**Search over biaxial strain in the (0001) plane for a target strain normal to the plane of GaIn5P6 (P3m1)**

Task: find the biaxial strain in the (0001) plane at which GaIn5P6 (P3m1) has a strain normal to the plane of 0.493 % ± 0.100 %, using r2SCAN in VASP 6.6.1. Only -2, -1, +1 and +2 % are available as settings for the runs.

The first run, at −2 %, gives 1.037 %.

The current result is too high. Because a crystal that is stretched in a plane usually gets thinner across it, the step goes to +1 %. It gives −0.477 %.

From a straight line through the last two points, the target lies at about −0.9 %. At −1 %, the nearest available setting, the run gives 0.521 %.

The result is close enough to 0.493 %, and the search ends here.